This search looks among 14 crystals that contain magnesium for one whose shear modulus equals 69.0 GPa, within 2.0 GPa. Candidates are calculated one after the other with SevenNet-l3i5 in SevenNet 0.13.0. The following table gives the formation energy of the candidates, as obtained in earlier calculations.

```
candidate	formation energy (eV/atom)
BaMg2Bi2 (P-3m1)	-0.612
LuYMgGe2 (Cmmm)	-0.757
MgZnCd2O4 (Amm2)	-1.492
Mg2Si2GeO8 (C2/m)	-2.429
CaMgGe (half-Heusler)	-0.504
Mg5Zn3Cd2Te10 (Pm)	-0.671
Mg2Se3C2O3 (C2)	-0.945
Mg3Cu2O5 (I4/mmm)	-1.796
Mg2SnPBr3 (P4/mmm)	-0.905
Li3Mg2In2Ni (P-4m2)	-0.244
MgZn2Se3 (P3m1)	-0.881
Mg4ZnCdO6 (Cm)	-2.155
Mg2Hg3Se5 (Imm2)	-0.598
Mg4Zn2CdO7 (C2/m)	-2.021
```

Among crystals that contain magnesium, a higher formation energy has mostly gone with a lower shear modulus in earlier results. This trend guides the choice of candidates.

The first candidate is Li3Mg2In2Ni, with a calculated shear modulus of 16.9 GPa. Because the value is too low, the search turns to Mg3Cu2O5, which has a lower formation energy (−1.796 eV/atom). The calculation gives 68.5 GPa. This crystal is the one that was looked for, so the search ends here.